# A target formation energy among crystals that contain aluminium

The aim is to find, among 8 crystals that contain aluminium, one with a formation energy of −0.4018 eV/atom (tolerance 0.0400 eV/atom). Each candidate is calculated in turn with PBE in SIESTA.

Below are the volumes per atom of the candidates, as found in earlier calculations.

```
candidate      structure  volume per atom (Å³)
AlAgMo2O8             P2                11.508
Ti6AlTlN2          Fm-3m                14.628
Al5Ga2InAs6P2         Pm                23.910
Al2Ga5As5P2          R3m                23.333
Al3SbAsP            P3m1                25.021
Al2GaIn3As3N3         Cm                19.865
Sc3AlGa2N6            Cm                12.944
ScAl2GaN4          P-42m                11.962
```

Among crystals that contain aluminium, a larger volume per atom has mostly gone with a higher formation energy in earlier results. The choice follows this. Starting with AlAgMo2O8, the formation energy comes out as −1.9093 eV/atom. Below the target, hence Al3SbAsP next, whose volume per atom of 25.021 Å³ is larger. Result: −0.3853 eV/atom. The result is within tolerance, so this is the crystal sought, and the search ends after two runs.